## Finding the biaxial strain in the (001) plane that gives NiCu4Ag2Pt (P4/mmm) the wanted density

For NiCu4Ag2Pt (P4/mmm), we search for the biaxial strain in the (001) plane that gives a density of 11.599 g/cm³, with a tolerance of 0.007 g/cm³. The calculations use PET-OMAD-S in UPET. You can pick from -2.4, -1.2, 0, +1.2 and +2.4 %, and no other settings are possible for the runs.

We start at 0 % and get 11.556 g/cm³. It helps to remember that stretching a crystal usually lowers its density. Our value is too low, so -2.4 % is the next setting on the right side, and it gives 11.619 g/cm³.

From the last two runs, a linear estimate puts the target at roughly -1.6 %. We run at -1.2 %, as close as we can get, and obtain 11.601 g/cm³. This value is close enough to the target, and we stop after three runs.